**The share of Cl replaced by Se at which BeCl2 (Ibam) reaches a given lattice parameter c**

At what share of Cl replaced by Se does the lattice parameter c of BeCl2 (Ibam) come to 5.210 Å, within 0.003 Å? This is answered by calculations with r2SCAN+D3(BJ), carried out in VASP 6.6.1. Within this data set, results can only be looked up at 0, 5, 12.5 and 25 %.

The search starts at 0 %, where the result is 5.201 Å.

The first run used a setting at one end of the available range, and its value came out too low. Only settings on one side of it remain, so the next run uses 5 %. It gives 5.211 Å. This is within the tolerance, and the search ends after two runs.